# Ionisation energy across films with (001) faces: finding a suitable candidate

Target: an ionisation energy of 6.601 eV, within 0.100 eV. Candidates: 14 films with (001) faces. Method: PW91 in GPAW, one crystal per run. Before these calculations, all structures had been relaxed with PBE.

The table below lists the band gap of each candidate, taken from earlier calculations.

```
candidate	crystal structure	film	band gap (eV)
Co2SbAsS2(001)	P2_1	17.2 Å	0.301
Ag2CO3(001)	P2_1/m	5.0 Å	1.478
ZnF2(001)	rutile	7.9 Å	3.520
NaLuO2(001)	I4_1/amd	5.0 Å	2.744
Ga2Ge2O7(001)	C2/c	13.9 Å	2.696
SnO2(001)	Pbcn	10.6 Å	0.500
Sc2AlN3(001)	I4/mmm	13.1 Å	0.193
HfO2(001)	rutile	8.1 Å	3.155
NbInO4(001)	P2/c	7.8 Å	2.282
SiO2(001)	P4_12_12	7.1 Å	3.928
MgO(001)	rock salt	4.3 Å	3.317
BaWO4(001)	I4_1/a	12.9 Å	4.463
MgHf2O5(001)	Cmcm	10.5 Å	3.561
WSBr(001)	F-43m	15.1 Å	0.616
```

In earlier results for films with (001) faces, candidates with a larger band gap mostly showed a higher ionisation energy. That trend guides the selection here. We start with Ga2Ge2O7(001). It gives 7.416 eV. Since the value is too high, the next choice is NbInO4(001), whose band gap of 2.282 eV is smaller. It yields 6.622 eV. This crystal meets the target of 6.601 eV within the tolerance, so it is the one we were looking for, found after two runs.